## Finding the share of Te replaced by S at which ZnTe (zinc blende) reaches a wanted volume per atom

At which share of Te replaced by S does the volume per atom of ZnTe (zinc blende) reach 23.159 Å³, within 0.400 Å³? We answer this with PET-MAD-S 1.6+D3(BJ) calculations in UPET 0.3.1. Runs can be performed at 0, 25, 50, 75 and 100 %, but not at any intermediate setting.

Starting at 25 %, we obtain 25.589 Å³. That is above the target. A second run, at 0 %, gives 27.979 Å³ and shows the direction.

A straight line through the last two runs reaches the target at about 50 %. The nearest available setting, 50 %, gives 23.413 Å³. The result falls within the tolerance, and no further runs are needed.

Below is a summary of every run so far, listed in the order they were done.

| share replaced (%) | volume per atom (Å³) |
|---|---|
| 25 | 25.589 |
| 0 | 27.979 |
| 50 | 23.413 |